The aim is to identify which of 14 crystals that contain calcium has a density of 7.1 g/cm³, within 0.2 g/cm³. The density is calculated for one candidate at a time, using PBE in SIESTA.

The table below gives the known mean atomic mass of every candidate.

| candidate | mean atomic mass (u) |
|---|---|
| BaCa2PbO (P4/mmm) | 88 |
| CaZn2N2 (P-3m1) | 40 |
| CaCdPb (P-62m) | 120 |
| Ca4CI4 (I4/mmm) | 76 |
| Sr2CaTi3O9 (Cmmm) | 34 |
| CaHgAs (P6_3/mmc) | 105 |
| CaCdGeSe3 (P-6) | 77 |
| CaLa2SnO6 (R-3) | 53 |
| Ca3Au (Pnma) | 79 |
| CaCoCl5 (C2/c) | 39 |
| Ca2ClF3 (R3m) | 29 |
| CaFeO3 (cubic perovskite) | 29 |
| Ca2Sn (antifluorite) | 66 |
| Ca2VFeO6 (P4/mmm) | 28 |

Previous calculations on crystals that contain calcium show a tendency for the density to be higher when the mean atomic mass is higher. This tendency informs the choice of the next candidate.

1. For Sr2CaTi3O9, the first crystal considered, the calculation gives 4.6 g/cm³.
2. The value lies below the target. The search therefore moves to BaCa2PbO, whose mean atomic mass of 88 u is higher, and obtains 5.4 g/cm³.
3. As the result is too low, a candidate with a higher mean atomic mass is taken next. For CaCdPb (120 u), the calculation gives 6.9 g/cm³.

With this result the search is complete after three runs. The crystal matches 7.1 g/cm³ within the tolerance.